### Selecting from sheets that contain silicon by ionisation energy

Problem: which of the 11 sheets that contain silicon has an ionisation energy of 5.65 eV, to within 0.07 eV? The ionisation energy is calculated with rVV10 in the unnamed plane-wave code, one candidate at a time.

The candidates and their mean nearest-neighbour distances, as found in earlier calculations, are given in the table.

```
candidate                 form  mean nearest-neighbour distance (Å)
SiS2        parallel, S over S                               2.3346
In2SiS3               3 layers                               2.3986
SiSbTe3               4 layers                               2.6362
Cr2SiGeSe6            2 layers                               2.4106
SiP                   2 layers                               2.2913
CrSiTe3               3 layers                               2.5584
Cr2SiGeTe6            2 layers                               2.5953
SiTe2                 2 layers                               2.5577
SiBiTe3               2 layers                               2.6470
ScSiSe3           single layer                               2.4015
Al2Si4O11             2 layers                               1.6443
```

For sheets that contain silicon, earlier results show the ionisation energy is mostly lower where the mean nearest-neighbour distance is larger. That points the way. The calculation for SiTe2, taken first, gives 5.11 eV. The result is too low, so a crystal with a smaller mean nearest-neighbour distance comes next: SiS2, with a mean nearest-neighbour distance of 2.3346 Å. It gives 6.61 eV. A straight line through the last two results puts the target at a mean nearest-neighbour distance of about 2.4774 Å. Of those left, Cr2SiGeSe6 is nearest (2.4106 Å) and gives 5.67 eV. That matches the target within the tolerance, and the search is complete after three runs.